**Tuning the effective hole mass of GeSb2S4 (R3m) by strain along [0001] under uniaxial stress**

I want to find the strain along [0001] under uniaxial stress at which GeSb2S4 (R3m) has an effective hole mass of 0.55 mₑ, within 0.01 mₑ. For this, I run LAK calculations in VASP. The geometries had been relaxed with r2SCAN+rVV10 before I ran these calculations. The set of settings I can compute is fixed to -1, -0.5, 0, +0.5 and +1 %, and no other setting can be checked.

Run 1 is at -0.5 %. It gives 0.58 mₑ. With the value above the target and only one run done, I probe at -1 %. The result is 0.55 mₑ. This is within the tolerance, so I stop here.